I want to know at what shear strain between [001] and [110] the band gap of YN (rock salt) comes to 1.05 eV, within 0.01 eV, and I determine this from TASK calculations run in GPAW 26.7.0. Structural relaxation was done separately, with HSE06, before the calculations reported here. For this check, calculations are possible at 0, +1.12, +2.25 and +3.38 % only, and I cannot add intermediate settings.

My first setting was 0 %, which gives 1.07 eV. The first run was at the end of the setting range, and its value was too high. With only one direction left, I moved to +2.25 %, which gave 1.02 eV. A linear estimate from the last two points puts the target near +0.9 %. I ran the closest setting, +1.12 %, and got 1.05 eV. This is close enough to the target of 1.05 eV, and the search ends after three runs.